For ZnBeS2 (R3m), the biaxial strain in the (0001) plane is sought that gives a volume per atom of 16.257 Å³ to within 0.040 Å³. Each setting is evaluated with PBEsol in Quantum ESPRESSO. Because the runs were restricted to -1.6, -0.8, 0, +0.8 and +1.6 %, intermediate settings are not considered here.

At -0.8 %, the initial calculation yields 16.448 Å³. It is known that stretching a crystal usually gives it more volume. With the current value too high, the search therefore continues at -1.6 %, where the result is 16.255 Å³. The result is close enough to the target value of 16.257 Å³, so the search ends after two runs. Between the runs, interpolation gives about -1.592 % as the setting for exactly 16.257 Å³.